**Determination of the strain along [001] under uniaxial stress at which Si2GeSnO8 (Pm) attains a target effective hole mass**

Target: an effective hole mass of 1.53 mₑ (tolerance 0.01 mₑ) for Si2GeSnO8 (Pm), adjusted through the strain along [001] under uniaxial stress. Method: PBEsol, GPAW. Within this data set, the setting takes the values 0, +0.8, +1.6 and +2.4 % only.

The initial calculation at +1.6 % yields 1.47 mₑ. The result lies below the target. A second run at +0.8 %, needed to establish the direction, gives 1.41 mₑ. A straight line through the last two runs reaches the target at about +2.40 %. The nearest available setting is +2.4 %, which gives 1.53 mₑ. This value lies within the tolerance of the target, and the search stops here.